**Finding a crystal with a chosen minimum direct gap among crystals that contain sulfur**

Which of these 8 crystals that contain sulfur has a minimum direct gap of 0.491 eV, within 0.050 eV? I calculate the minimum direct gap one candidate at a time, with EV93 in VASP 6.6.1. I relaxed all crystal structures with HSE06 before these calculations.

The mean atomic mass is known in advance for all candidates:

| candidate | mean atomic mass (u) |
|---|---|
| CaCu2S2 (P-3m1) | 46.3 |
| Sc2TeS2 (Immm) | 56.3 |
| Cu2SiS3 (Cmc2_1) | 41.9 |
| ZnIn4As4S (R3m) | 85.6 |
| Sc4ZnAs4S (R3m) | 57.7 |
| ZnGa4As4S (R3m) | 67.6 |
| Zn3HgS4 (P3m1) | 65.6 |
| ZnS (R3m) | 48.7 |

Previous results for crystals that contain sulfur link mean atomic mass and minimum direct gap. Those with a higher mean atomic mass mostly have a smaller minimum direct gap, and I choose on that basis.

1. The first calculation, for CaCu2S2, gives 1.527 eV.
2. The result is above the target, so the next pick has a higher mean atomic mass. That is ZnGa4As4S, with 67.6 u, and it gives 1.073 eV.
3. That is above the target. Next is ZnIn4As4S, with a higher mean atomic mass of 85.6 u. Result: 0.359 eV.

I made three runs in total and found nothing. Judging by those results and the search rule, the wanted mean atomic mass lies between 67.6 u and 85.6 u. I have no untried candidate there. The closest I got was 0.359 eV, for ZnIn4As4S.